Using LDA (VWN) in FLEUR MaX-R8.1, we calculate the density of states near the Fermi level of one candidate after another from 10 crystals of space group Pm that contain germanium until one comes within 0.003 states/eV per atom of 0.328 states/eV per atom. The geometries were not relaxed with the method used here but beforehand with PBEsol.

As a guide, the table below shows the mean atomic mass of each candidate, known beforehand.

\begin{tabular}{lr}
\hline
candidate & mean atomic mass (u) \\
\hline
Ni3IrSi2Ge2 & 71.22 \\
Ni3PtSi2Ge2 & 71.57 \\
Ni2PdPtGe4 & 88.68 \\
Pt3IrSi2Ge2 & 122.36 \\
NiPt3Si2Ge2 & 105.67 \\
Pt3IrSi3Ge & 116.79 \\
Pd3IrSi3Ge & 83.55 \\
Ni3PtSiGe3 & 77.14 \\
Ni3RuSi2Ge2 & 59.82 \\
Co3NiSi3Ge & 49.05 \\
\hline
\end{tabular}

Within crystals of space group Pm that contain germanium, earlier calculations suggest that a higher mean atomic mass usually comes with a lower density of states near the Fermi level. That tendency guides which candidate is tried next.

Starting with Pd3IrSi3Ge, we obtain a density of states near the Fermi level of 0.235 states/eV per atom. As the result lies below the target, the next choice is Co3NiSi3Ge, with a lower mean atomic mass of 49.05 u. It gives 0.412 states/eV per atom. From the last two results, a straight line suggests a mean atomic mass of about 65.42 u. The remaining candidate closest to this is Ni3RuSi2Ge2 (59.82 u), giving 0.256 states/eV per atom. This brings the search to a close after three runs. The target was 0.328 states/eV per atom, and the results indicate that the wanted crystal should have a mean atomic mass between 49.05 u and 59.82 u. Since no untried candidate lies between these values, nothing further is computed. The best approach came from Ni3RuSi2Ge2, at 0.256 states/eV per atom.